Selecting by elastic constant C12 from a set of crystals that contain silver

Problem: among 15 crystals that contain silver, find one with an elastic constant C12 within 4 GPa of 95 GPa. Method: PET-OMat-S, in UPET, calculating one candidate after another. Earlier calculations give the formation energy of each candidate, listed in the table below.

```
candidate	structure	formation energy (eV/atom)
InAgAuPd	P3m1	-0.1123
LiAgB2C2	P-3m1	-0.0221
Li4InAgSn2	R-3m	-0.3246
TiAl2Ag	R3m	-0.0700
Ag2AuBi	F-43m	0.0915
NdFeAgSi3	P-6m2	-0.2204
BaGa4Ag3	P4/mmm	-0.1920
RbAgC2N2	R-3	-0.1012
Ag3AuCl4	I4/mmm	-0.4120
MnNiAgGe	F-43m	0.0983
AgAu2Sn	P4/mmm	-0.0976
Ag4TeS5	I4/m	0.0268
Al3NiAg	P3m1	-0.3122
CrFeCoAg	F-43m	0.5058
BaAlAg2	R-3m	-0.2624
```

Among crystals that contain silver, a higher formation energy mostly goes with a higher elastic constant C12, according to earlier results. This helps us choose the next candidate.

For the first candidate, BaAlAg2, we obtain an elastic constant C12 of 36 GPa. Too low. We therefore choose Ag2AuBi, whose formation energy is higher (0.0915 eV/atom), and find 78 GPa. The result is below the target. The next candidate should have a higher formation energy, so we take MnNiAgGe (0.0983 eV/atom) and obtain 113 GPa. At this point the search stops without a match. From the results so far and the rule that guided the search, the crystal we want should have a formation energy between 0.0915 eV/atom and 0.0983 eV/atom, yet none of the untried candidates falls in that range. The closest result came from Ag2AuBi, with 78 GPa.